We have 12 crystals of two elements and want one with a density of 5.98 g/cm³, allowing 0.30 g/cm³. Calculations with TPSS in VASP 6.6.1 are made for one candidate at a time.

The table below lists the mean atomic mass of each candidate, which is already known.

| candidate | structure | mean atomic mass (u) |
|---|---|---|
| EuO2 | fluorite | 61.3 |
| SnTe | CsCl type | 123.2 |
| PtTe | zinc blende | 161.3 |
| GaN | wurtzite | 41.9 |
| GaAs | wurtzite | 72.3 |
| BaHg | CsCl type | 169.0 |
| GaTl | rock salt | 137.1 |
| TaN | WC type | 97.5 |
| MnPt | P4/mmm | 125.0 |
| PtSe2 | CdI2 type | 117.7 |
| FeO | rock salt | 35.9 |
| PbSe | rock salt | 143.1 |

Among crystals of two elements, a higher mean atomic mass has mostly gone together with a higher density in earlier results, and this guides our choice.

We begin with PtTe, for which the calculation gives 9.89 g/cm³. Since we are above the target, we choose a crystal with a lower mean atomic mass. TaN, at 97.5 u, gives 14.86 g/cm³. The result for TaN moved away from the target, against the rule of thumb, so the mean atomic mass is not all that counts. We continue the search. Since we are above the target, we choose a crystal with a lower mean atomic mass. FeO, at 35.9 u, gives 6.08 g/cm³. The search is finished, since this crystal comes close enough to 5.98 g/cm³. It took three runs.